Among 10 crystals of four elements, a crystal with a Debye temperature of 509.47 K, within 20.00 K, was sought. Candidates were calculated one after another with PBEsol in VASP 6.6.1. Values of the volume per atom, taken from earlier calculations, were available for all candidates and are listed below.

| candidate | volume per atom (Å³) |
|---|---|
| SiGe3N4O2 (P1) | 13.355 |
| CsRbPtI6 (F-43m) | 39.175 |
| AlGaIn2Sb4 (I-4) | 31.618 |
| MgZn2Cd3S6 (C2) | 22.443 |
| Al4InAs2P3 (Imm2) | 22.333 |
| MgZnCd2Te4 (P-4m2) | 32.361 |
| MgZnHg3Te5 (Imm2) | 32.947 |
| Mg4GeSnO8 (P2/m) | 10.448 |
| Ga4Sb2AsP (I-42m) | 24.824 |
| BaCaZr2O6 (Fm-3m) | 14.273 |

Since earlier results for crystals of four elements had mostly paired a larger volume per atom with a lower Debye temperature, this relation was used to pick the next candidate. MgZnCd2Te4 was calculated first and gave 177.75 K. A result that low called for a smaller volume per atom. The next candidate, BaCaZr2O6, with a volume per atom of 14.273 Å³, gave 574.86 K. A result that high called for a larger volume per atom. The next candidate, Al4InAs2P3, with a volume per atom of 22.333 Å³, gave 399.06 K. After three runs, the search was closed with no crystal found. The guiding rule and the earlier results placed the volume per atom of the wanted crystal between 14.273 Å³ and 22.333 Å³. No candidate left to try lay in this interval. The nearest value obtained was 574.86 K, for BaCaZr2O6.